Search for the pressure at which ScTaPb2O6 (P4/mmm) reaches a target minimum direct gap

For ScTaPb2O6 (P4/mmm), the pressure is varied until the minimum direct gap is 2.065 eV within 0.006 eV. All runs use PBE in VASP. Calculations can be run at 0, 2, 4 and 8 GPa only.

At 0 GPa the result is 2.094 eV. Because the first run, at the end of the range, already came out too high, the search moves to the remaining side and continues with 2 GPa: 2.064 eV.

Result at 2 GPa: 2.064 eV. This meets the target of 2.065 eV. Interpolation between the runs puts exactly 2.065 eV at about 1.93 GPa.